This search runs through 12 films with (11-20) faces one at a time, calculating the ionisation energy with LDA in GPAW 26.7.0, until one gives 4.760 eV within 0.090 eV. Each candidate has a band gap from earlier calculations. These are listed below.

```
candidate        crystal structure             film  band gap (eV)
MgZn3O4(11-20)                P3m1            8.0 Å            1.7
SrHfN2(11-20)                 R-3m            6.6 Å            0.9
Na2BrCl(11-20)                R-3m           11.9 Å            3.9
BP(11-20)                 wurtzite            6.3 Å            1.2
GaAuTe2(11-20)                P3m1            4.4 Å            1.4
NaLuS2(11-20)                 R-3m            7.6 Å            2.4
Si3Ge(11-20)                  P3m1  9.6 Å, H-capped            1.2
Hg2TeS(11-20)                  R3m            4.3 Å            1.2
InAs(11-20)               wurtzite            4.3 Å            1.7
AlInSbAs(11-20)               P3m1            6.4 Å            0.4
CaZrO3(11-20)                 P3m1            5.3 Å            3.5
BaCa2Sb2(11-20)              P-3m1            5.1 Å            1.2
```

For films with (11-20) faces, earlier results link a larger band gap to a higher ionisation energy in most cases. Candidates are chosen with this in mind.

First, NaLuS2(11-20) is calculated. Result: 5.296 eV.

Above target, so the next candidate is MgZn3O4(11-20), with a smaller band gap of 1.7 eV. It gives 6.077 eV.

Contrary to the rule of thumb, MgZn3O4(11-20) lies further from the target. Factors other than the band gap play a part. The search goes on. Since the value is above the target, the search moves to a smaller band gap. SrHfN2(11-20), at 0.9 eV, yields 2.974 eV.

Linear estimate from the last two results: a band gap of about 1.4 eV. The closest remaining candidate is GaAuTe2(11-20), at 1.4 eV. Result: 5.538 eV.

This is too high, so the next candidate has a smaller band gap: Si3Ge(11-20), with 1.2 eV. It gives 4.771 eV.

With this result inside the tolerance, the crystal is identified and the search is complete after five runs.